## Searching among crystals of space group P2 that contain oxygen for a target formation energy

To find a crystal with a formation energy of -2.497 eV/atom, within 0.050 eV/atom, among 12 crystals of space group P2 that contain oxygen, the candidates are calculated successively with SevenNet-0 in SevenNet 0.13.0. The mean atomic mass of each candidate, already known, is listed in the following table.

\begin{tabular}{lr}
\hline
candidate & mean atomic mass (u) \\
\hline
HfSiGeSnO8 & 43.8 \\
ZrHfTi2O8 & 41.1 \\
LuScTa2O8 & 59.2 \\
Nb2GaInO8 & 41.5 \\
Sc2TaNbO8 & 41.0 \\
SiGeSnO6 & 35.0 \\
SiGeO4 & 27.5 \\
ZrHfSi2O8 & 37.8 \\
ZrHfGe2O8 & 45.2 \\
Zr2HfSi3O12 & 35.4 \\
Y2TaNbO8 & 48.3 \\
SnSiO4 & 35.1 \\
\hline
\end{tabular}

For crystals of space group P2 that contain oxygen, earlier results suggest that a higher mean atomic mass usually accompanies a lower formation energy, and the candidates are chosen with this in mind. Nb2GaInO8 is calculated first and gives -2.230 eV/atom. The result lies above the target. A candidate with a higher mean atomic mass is therefore selected, namely ZrHfGe2O8, at 45.2 u, and its calculation yields -2.491 eV/atom. The result matches the target of -2.497 eV/atom, so this crystal is the one sought.